# The density across crystals that contain hafnium and the search for a target value

Using r2SCAN in VASP, we calculate the density of 9 crystals that contain hafnium one by one until a value of 10.3 g/cm³, within 0.3 g/cm³, is found. The mean atomic mass of each candidate is already known and is listed below.

```
candidate   structure  mean atomic mass (u)
Sr2HfTiO6        P4mm                  49.8
HfSi5Ge3C3       P3m1                  47.7
Hf2TaWC4         C2/m                  96.2
HfSeS             R3m                  96.5
HfTiW2Mo2        Imm2                 131.0
ZrHf4C5        I4/mmm                  86.5
HfFeIr6         Fm-3m                 173.5
HfB2           P6/mmm                  66.7
ZrHfSe4        P2_1/m                  97.6
```

Among crystals that contain hafnium, a higher mean atomic mass has mostly gone together with a higher density in earlier results, and the choice of candidates is guided by this.

Starting with HfFeIr6, we obtain a density of 19.6 g/cm³. Since the result is too high, the next candidate should have a lower mean atomic mass. We choose Hf2TaWC4, with 96.2 u, and obtain 13.9 g/cm³. The value exceeds the target, so we turn to a lower mean atomic mass and calculate HfB2 (66.7 u), which yields 11.2 g/cm³. From the last two results, a linear estimate suggests a mean atomic mass of about 56.9 u. We therefore calculate Sr2HfTiO6, whose mean atomic mass of 49.8 u is the closest left, and obtain 6.4 g/cm³. For the wanted crystal, the guiding rule and the computed results point to a mean atomic mass in the range from 49.8 u to 66.7 u. None of the candidates not yet tried lies within that range, and so the search stops after the four runs. The nearest value we obtained was 11.2 g/cm³, for HfB2.